Question: at which shear strain between [110] and [001] does the mean nearest-neighbour distance of FeNiPt2 (P4/mmm) reach 2.6200 Å, within 0.0030 Å? Calculations with r2SCAN-L in VASP 6.6.1 are used to find out. Calculations are limited to 0, +2.25, +4.5 and +6.75 %.

Beginning with 0 %, the value comes out at 2.6636 Å. First run used the outermost setting, and the value was too high. That leaves settings on one side only. Next: +4.5 %, which gives 2.6214 Å. Close enough to 2.6200 Å. Stopped after two runs.